**Matching a target minimum direct gap within crystals that contain cadmium**

Using PBE in Quantum ESPRESSO, we calculate the minimum direct gap of 11 crystals that contain cadmium one by one until one reaches 1.91 eV within 0.10 eV. Earlier calculations give the mean nearest-neighbour distance of each candidate, as the table lists.

```
candidate    structure  mean nearest-neighbour distance (Å)
ZnCd2Se3          P3m1                                 2.58
Be3CdS4           P3m1                                 2.15
BeCdSeS           P3m1                                 2.31
Cd4Se3S          P-43m                                 2.62
CdTiO3             R-3                                 1.96
CdSe            P6_3mc                                 2.69
Zn3Cd3Se2S4       P3m1                                 2.45
Ga2CdS4            I-4                                 2.35
ZnCd4S5           Imm2                                 2.49
CaCdF4          P4/mmm                                 2.38
Cd4PbSe5          Imm2                                 2.71
```

Among crystals that contain cadmium, a larger mean nearest-neighbour distance mostly goes with a smaller minimum direct gap, according to earlier results. The search uses this to pick the next candidate.

1. The search starts with Zn3Cd3Se2S4 and yields 0.67 eV.
2. The result falls short of the target. We therefore pick Be3CdS4, whose mean nearest-neighbour distance is smaller at 2.15 Å, and obtain 1.96 eV.

The search therefore ends with this crystal after two runs.